This entry documents a search among 16 crystals of space group P-4m2 for a minimum optical phonon frequency of 33.96 cm⁻¹ (tolerance 7.00 cm⁻¹), evaluating candidates individually with GFN1-xTB in tblite 0.8.0.

Each candidate's bulk modulus has already been calculated. The values are given in the table below.

| candidate | bulk modulus (GPa) |
|---|---|
| Al6AsP5 | 69.5 |
| Si2GeC | 125.2 |
| HfTi3S8 | 89.9 |
| B2AsP | 157.4 |
| Al4AsP3 | 69.7 |
| TaSi3Ge4 | 77.8 |
| SiGeSn2 | 65.7 |
| Si5Sn3 | 71.8 |
| GaInP2 | 72.1 |
| Al3AsP2 | 69.5 |
| Be4Te3Se | 86.3 |
| GeSnC14 | 370.4 |
| Si7Sn | 81.3 |
| In6AsP5 | 65.1 |
| VSi5C6 | 174.1 |
| Ge3C | 95.6 |

In earlier results for crystals of space group P-4m2, the minimum optical phonon frequency was mostly higher when the bulk modulus was higher. This tendency is used to select among the candidates.

For B2AsP, the first crystal calculated, the minimum optical phonon frequency is 218.73 cm⁻¹.

To bring the result down, a crystal with a lower bulk modulus is chosen, namely In6AsP5 at 65.1 GPa, and it yields 31.49 cm⁻¹.

As the result falls within the tolerance, this crystal is the one the search was for.